The task is set for AlGaIn2As4 (P-42m). At which share of As replaced by P does its volume per atom come to 24.65 Å³, within 0.10 Å³? Calculations with PBEsol+D3(BJ) in GPAW are used to answer this. Calculations can be carried out at 0, 25, 50, 75 and 100 %, and at no other settings.

The first run is made at 25 %. It gives 24.02 Å³.

This result is too low. To find the direction, a second run is needed. At 75 %, it gives 22.79 Å³.

The last step went the wrong way. So the next run is made on the other side, at 0 %. It gives 24.66 Å³.

This is within the tolerance, and the search ends.

The exact target, 24.65 Å³, is expected at about 0.4 % by interpolation between the runs.